Searching crystals that contain rhenium for a target maximum atomic spin moment

Among 11 crystals that contain rhenium, we looked for a maximum atomic spin moment of 0.929 μB, within 0.040 μB. The maximum atomic spin moment was computed with r2SCAN+rVV10 in VASP 6.6.1 for one candidate at a time. Earlier calculations give the volume per atom of every candidate. These values are listed below.

| candidate | structure | volume per atom (Å³) |
|---|---|---|
| ReCl6 | R-3 | 23.55 |
| ReSnSe4 | P2/m | 23.63 |
| Re2S4Cl5 | P1 | 25.83 |
| ReMoTe4 | P-6m2 | 25.97 |
| ReMoS4 | P-6m2 | 18.04 |
| ReWTe4 | P-6m2 | 26.19 |
| Re2Se4Cl5 | P1 | 27.20 |
| ReWTe4 | P-3m1 | 25.98 |
| ReTe2Cl12 | P-1 | 26.75 |
| ReTe2 | CdI2 type | 25.77 |
| Re2Cl5O4 | P1 | 21.30 |

We guided the choice by a trend seen in earlier results for crystals that contain rhenium. Those with a larger volume per atom mostly show a larger maximum atomic spin moment.

1. We began with ReWTe4 (P-3m1), which gives 1.032 μB.
2. To lower the result, we chose ReTe2, whose volume per atom is smaller (25.77 Å³). This gives 1.577 μB.
3. For ReTe2, the value went the wrong way. The volume per atom alone does not decide the result. To lower the result, we chose Re2Cl5O4, whose volume per atom is smaller (21.30 Å³). This gives 0.782 μB.
4. The result falls short of the target. ReCl6, with its larger volume per atom of 23.55 Å³, gives 0.926 μB.

The result lies within the tolerance. This crystal is the one sought for a target of 0.929 μB, found after four runs.